Screening selenium-doped crystals for a target substitution energy

Which of 9 selenium-doped crystals has a substitution energy of 5.8 eV, within 0.2 eV? We calculate the substitution energy one candidate at a time with PBEsol in the unnamed code. The table below gives the change in volume per atom of each candidate, taken from earlier calculations.

```
candidate  crystal structure                      defect  change in volume (%)
TaCu3Te4               P-43m  Se-doped, cell of 32 atoms                 -0.78
Ac2BrClO2               P4mm  Se-doped, cell of 24 atoms                  0.99
Ga2S3                   P6_1  Se-doped, cell of 30 atoms                  0.72
CaCuO2                P4/mmm  Se-doped, cell of 32 atoms                  6.52
SrZn2Sb2               P-3m1  Se-doped, cell of 30 atoms                 -0.82
Sr2CrClO4               Pbcm  Se-doped, cell of 32 atoms                 -0.15
Ta2F                    Fmmm  Se-doped, cell of 36 atoms                  1.68
Sr3Ti2O7              I4/mmm  Se-doped, cell of 48 atoms                  3.64
GeN2                    Pa-3  Se-doped, cell of 24 atoms                 10.74
```

Since earlier results for selenium-doped crystals show a larger change in volume per atom mostly accompanying a higher substitution energy, the search among them relied on this tendency. The first calculation, for Se-doped Sr2CrClO4, yields 2.3 eV. The value falls short of the target, so the next candidate has a larger change in volume per atom. This is Se-doped CaCuO2, with 6.52 %, and it gives 4.2 eV. With the result too low, the search moves to Se-doped GeN2, whose change in volume per atom of 10.74 % is larger, and obtains 5.7 eV. The search thus ends with this crystal as the one that was sought.